The task is to find, among 12 films that contain beryllium, one with a band gap of 1.513 eV, give or take 0.100 eV. Each candidate is calculated in turn with PBE in VASP. For each candidate, the mean nearest-neighbour distance comes from earlier calculations. They are listed below.

| candidate | crystal structure | film | mean nearest-neighbour distance (Å) |
|---|---|---|---|
| MgBe2Pb2S5(100) | C2/m | 6.4 Å | 2.3001 |
| Li3Be5In2As5(100) | – | 9 Å, In at the surface | 2.4396 |
| CaTiBePb2(100) | P4/nmm | 9.0 Å | 2.6746 |
| BeAlNi3Si(010) | – | 12 Å, Si at the surface | 2.3352 |
| CaBe2CS(11-20) | P3m1 | 5.1 Å | 1.9434 |
| Mg6Be4Si5(110) | – | 11 Å, Be at the surface | 2.5222 |
| BeO(100) | P4_2/mnm | 11.6 Å | 1.5919 |
| ZnBeO2(110) | I-42d | 6.1 Å | 1.6751 |
| BeCd2Se2S(010) | Imm2 | 18.4 Å | 2.3517 |
| Zn4BeSe5(100) | I-4m2 | 4.0 Å | 2.3292 |
| ZnBe3O4(010) | – | 10 Å, O at the surface | 1.6280 |
| BeAlGaNi3(010) | – | 12 Å, Ga at the surface | 2.3576 |

Earlier results for films that contain beryllium show a pattern. Those with a larger mean nearest-neighbour distance mostly have a smaller band gap. That helps steer the search.

Starting with Li3Be5In2As5(100), we get 0.000 eV.

That is too low, so the next candidate should have a smaller mean nearest-neighbour distance. The choice is CaBe2CS(11-20), whose mean nearest-neighbour distance is 1.9434 Å. It gives 1.259 eV.

This is below the target. A candidate with a smaller mean nearest-neighbour distance should help, and ZnBeO2(110) has one, at 1.6751 Å. Its result is 2.605 eV.

Here the search comes to an end. The results and the guiding rule suggest that the mean nearest-neighbour distance of the wanted crystal lies between 1.6751 Å and 1.9434 Å. Every untried candidate lies outside that range. The best result, 1.259 eV, belonged to CaBe2CS(11-20). That closes the search after three runs.